This section asks one question. What biaxial strain in the (0001) plane gives SiSe2 (CdI2 type) a volume per atom of 21.742 Å³, within 0.040 Å³? Runs with r2SCAN+D3(BJ) in the unnamed code settle it. We can compute results at 0, +0.75, +1.5 and +2.25 %, and at no other setting.

First, a run at +1.5 %. It gives 21.971 Å³. The value so far is too high. It is known that stretching a crystal usually gives it more volume. The next run therefore used 0 % and gave 21.491 Å³. A linear estimate from the last two runs points to about +0.78 %. We run the closest setting, +0.75 %, and get 21.734 Å³. The value falls within the tolerance. The search took three runs in all.